This section records a search among 15 crystals of space group C222 for one with a formation energy of -2.3630 eV/atom, with a tolerance of 0.1000 eV/atom. Candidates are calculated one after another with PBEsol using VASP 6.6.1.

Previous calculations give the volume per atom for each of the candidates. These values are set out in the table that follows.

```
candidate   volume per atom (Å³)
SiGePb2                     24.2
Ti3NbO8                     11.7
ZrV3Si8                     13.4
In8CdPd                     24.5
SiC2O6                       9.9
Sn2Se6C                     33.0
WSi2O6                      15.3
Mg3Cu5                      13.9
Al8NiAgIr2                  15.5
Si10SnC                     18.8
HfW3O8                      11.2
Nb2CrSi6                    13.5
V2Zn5Al                     14.2
Zr2TiO6                     23.2
Hf2VWO8                     12.9
```

Previous work on crystals of space group C222 shows that a larger volume per atom usually goes with a higher formation energy. Within crystals of space group C222, this serves as a guide when choosing which candidate to calculate.

Beginning with Ti3NbO8, the result is -3.0423 eV/atom. Too low, so the search moves to a larger volume per atom. WSi2O6, at 15.3 Å³, yields -2.3173 eV/atom. This is the crystal sought, as its value is close enough to -2.3630 eV/atom.